Using UPET with PET-OMat-S, we change the share of Se replaced by Te for PtSeS (single layer) until its mean nearest-neighbour distance lies within 0.0050 Å of 2.5420 Å. No setting other than 0, 25, 50, 75 and 100 % can be run.

The run at 0 % comes first and returns 2.4547 Å. Since the first run, at an extreme setting, came out too low, the search can only move in one direction. 50 % is next and yields 2.4897 Å.

The target is still not reached after a step in the right direction, so the next run is at 75 %: 2.5139 Å. The step was in the right direction but fell short. Continuing to 100 % gives 2.5447 Å. After four runs, the search ends at 100 % with 2.5447 Å, which meets the target of 2.5420 Å.

Below are the runs described above, in order of execution.

| share replaced (%) | mean nearest-neighbour distance (Å) |
|---|---|
| 0 | 2.4547 |
| 50 | 2.4897 |
| 75 | 2.5139 |
| 100 | 2.5447 |